The aim is to find the biaxial strain in the (001) plane at which NiAuSn8 (C222) has a density of 8.60 g/cm³, within 0.02 g/cm³. Each run is an LDA calculation in the unnamed plane-wave code. Runs can only be done at -2, -1, 0, +1 and +2 %.

The first run, at 0 %, gives 8.75 g/cm³. So far the result is too high. It is known that stretching a crystal usually lowers its density. This points to +2 % as the next setting, which gives 8.54 g/cm³. A linear estimate from the last two runs points to about +1.4 %. The closest setting on offer is +1 %. It gives 8.64 g/cm³. The target of 8.60 g/cm³ falls between two neighbouring settings, +1 % and +2 %. Neither result is close enough. The closer of the two is +1 %, which gives 8.64 g/cm³. Drawing a straight line between the results, the target corresponds to about +1.4 %.

The table below lists every run described above, in the order in which it was made.

```
strain (%)  density (g/cm³)
0                      8.75
2                      8.54
1                      8.64
```